The aim here is a lattice parameter c of 3.9489 Å for FeCo (Cmmm), accurate to 0.0030 Å, and the setting to vary is the pressure. All runs use PET-OMat-S in UPET. The calculations are limited to a fixed set of settings, namely 0, 2, 4, 6 and 8 GPa, and no values in between are available.

The first calculation is done at 0 GPa. It gives 3.9884 Å. The value so far is too high. Since pressure usually shortens the lattice parameters, the next setting should lie on the side this indicates, and so we take 2 GPa, which gives 3.9748 Å. From a linear estimate based on the last two runs, the target should lie near 5.8 GPa. The run at 6 GPa, as close as the settings allow, gives 3.9492 Å. That settles it. At 6 GPa, the result of 3.9492 Å lies within the tolerance, after three runs.